Calculations with WC in SIESTA are used to find which of 11 films that contain nickel reaches a maximum atomic spin moment of 0.979 μB, within 0.100 μB. We go through the candidates one by one. The crystal structures were relaxed beforehand with PBEsol, a different method from the one used for these values. Before we begin, it helps to see what is known. Earlier calculations give the following densities of states near the Fermi level for the candidates.

```
candidate       crystal structure                    film  DOS within 0.2 eV of the Fermi level (states/eV per atom)
Ni3Pd(110)                   Pmmm                   4.1 Å                                                       1.92
FeNi2(110)                 I4/mmm                   3.5 Å                                                       1.10
Mn2Ni3Pd3(111)                  –  8 Å, Pd at the surface                                                       1.04
NiPt2(0001)             CdI2 type                  12.9 Å                                                       1.50
MnFeNi(100)                  I4mm                   3.6 Å                                                       1.17
Fe2Ni3Pt(110)              P4/mmm                   7.3 Å                                                       1.09
CoNi(110)                  P4/mmm                  10.3 Å                                                       1.26
Mn2Co3Ni3(111)                  –  8 Å, Co at the surface                                                       1.22
FeCoNi(100)                  I4mm                   4.9 Å                                                       1.23
MnNi3(111)                      –  8 Å, Ni at the surface                                                       1.13
Fe2NiPt(110)                 Pmmm                   6.4 Å                                                       0.87
```

A trend from earlier results guides the choice. Among films that contain nickel, those whose density of states near the Fermi level is higher mostly have a maximum atomic spin moment that is smaller. First in line is Mn2Ni3Pd3(111). The calculated maximum atomic spin moment is 3.682 μB. The value is above the target. We therefore choose Ni3Pd(110), which has a higher density of states near the Fermi level of 1.92 states/eV per atom, and obtain 0.779 μB. Too low. To bring the value up, we move to a lower density of states near the Fermi level. The next candidate is CoNi(110) with 1.26 states/eV per atom, and it gives 1.911 μB. Too high. To bring the value down, we move to a higher density of states near the Fermi level. The next candidate is NiPt2(0001) with 1.50 states/eV per atom, and it gives 0.918 μB. This crystal meets the target of 0.979 μB. The search took four runs.